### Picking out one of the crystals of space group C2/c by its volume per atom

Among 13 crystals of space group C2/c, I looked for one with a volume per atom of 26.53 Å³ (within 0.50 Å³), calculating the candidates one after another with rev-vdW-DF2 in VASP 6.6.1.

The table below gives the mean atomic mass of each candidate, which is already available.

```
candidate,mean atomic mass (u)
MnIrBr6,91
CrHg2O4,74
VO4,23
RuS4,46
VS4,36
PdCl2,59
FeC5O5,18
VTe4,112
FeO4,24
RuO4,33
VSe4,73
Hg2MoO4,80
PdSe2O5,43
```

Since earlier results for crystals of space group C2/c show that a higher mean atomic mass mostly comes with a larger volume per atom, that relation is used to decide which candidate to try.

The search begins with VO4, for which the volume per atom is 11.70 Å³. As the result lies below the target, the search continues with MnIrBr6, where the mean atomic mass is higher at 91 u, and obtains 26.79 Å³. This crystal fits the requirement, so no further candidates need to be checked.